Screening crystals of two elements for a target Fermi velocity

Sequential PBEsol calculations in GPAW are used to identify, among 11 crystals of two elements, a crystal with a Fermi velocity of 2.6 ×10⁵ m/s within 0.3 ×10⁵ m/s. From earlier calculations, the candidates have the following volumes per atom:

<table>
<tr><th>candidate</th><th>structure</th><th>volume per atom (Å³)</th></tr>
<tr><td>TiTa3</td><td>R-3m</td><td>17.4</td></tr>
<tr><td>Zn3Sb</td><td>Cu3Au type</td><td>17.8</td></tr>
<tr><td>CoAg</td><td>R-3m</td><td>13.8</td></tr>
<tr><td>ZrOs</td><td>CsCl type</td><td>17.0</td></tr>
<tr><td>VS</td><td>I4_1md</td><td>12.9</td></tr>
<tr><td>AlCo3</td><td>P-6m2</td><td>11.2</td></tr>
<tr><td>NaS</td><td>CsCl type</td><td>18.7</td></tr>
<tr><td>TiTa</td><td>R-3m</td><td>17.5</td></tr>
<tr><td>PbC</td><td>R-3m</td><td>20.7</td></tr>
<tr><td>TaW2</td><td>CdI2 type</td><td>16.2</td></tr>
<tr><td>TaSi2</td><td>fluorite</td><td>18.0</td></tr>
</table>

Candidates are ordered using a trend found earlier for crystals of two elements, in which a larger volume per atom mostly goes with a higher Fermi velocity.

The search starts with TaSi2: 5.5 ×10⁵ m/s. This is above the target, so the next candidate has a smaller volume per atom: TaW2, with a volume per atom of 16.2 Å³. It gives 7.8 ×10⁵ m/s. The rule of thumb fails for TaW2, showing that volume per atom is an incomplete guide. Further candidates are evaluated. Since the result is too high, the next candidate has a smaller volume per atom. VS, with 12.9 Å³, gives 2.8 ×10⁵ m/s. The crystal therefore matches the target of 2.6 ×10⁵ m/s within tolerance, after three runs.